Calculations with PBEsol in GPAW, carried out for one candidate at a time, are used to find which of 15 crystals of space group Pmm2 has a longitudinal speed of sound of 9.0 km/s within 0.2 km/s. The mean atomic mass of each candidate is already known and is listed below.

```
candidate    mean atomic mass (u)
ScZrTaV                      92.0
Cd4Te3S                     108.1
HfNbN2                       74.9
Mg3CdTe2SeS                  68.9
BaZr2PbO6                    62.3
Hg4Te3S                     152.2
AlIn3Sb4                    107.3
TiTaGe2                      93.5
TiNbN2                       42.2
Al8BiAs7                     59.3
Al8SbAs7                     53.9
Al6Sb3As2P                   59.0
Mg3CdTe3Se                   80.9
NaYSO                        40.0
TaNb2VN4                     59.2
```

The choice of candidates rests on a trend seen in earlier results for crystals of space group Pmm2, where a higher mean atomic mass mostly comes with a lower longitudinal speed of sound.

Calculated first, TaNb2VN4 has a longitudinal speed of sound of 8.2 km/s. A result below the target calls for a crystal with a lower mean atomic mass. The next candidate, TiNbN2 (42.2 u), gives 8.9 km/s. This crystal thus meets the target of 9.0 km/s within the tolerance and ends the search after two runs.